**Finding the pressure at which TiWO5 (Pm) reaches a chosen minimum direct gap**

Suppose we need TiWO5 (Pm) with a minimum direct gap of 1.769 eV, within 0.005 eV. Which pressure achieves this? Calculations with SCAN in VASP 6.6.1 will tell. All geometries come from an earlier relaxation with r2SCAN. Calculations are available only at the following settings: 0, 2.5, 5 and 7.5 GPa.

A first calculation at 2.5 GPa returns 1.813 eV. One run cannot show whether to increase or decrease the setting, and the value is too high. At 0 GPa we obtain 1.862 eV. Next, a straight line through the two latest points suggests about 4.7 GPa. The nearest available choice, 5 GPa, yields 1.787 eV. Still short of the target, so we continue to 7.5 GPa, which gives 1.767 eV. We have reached the target of 1.769 eV within the tolerance, so we stop. An interpolated estimate for exactly 1.769 eV is about 7.25 GPa.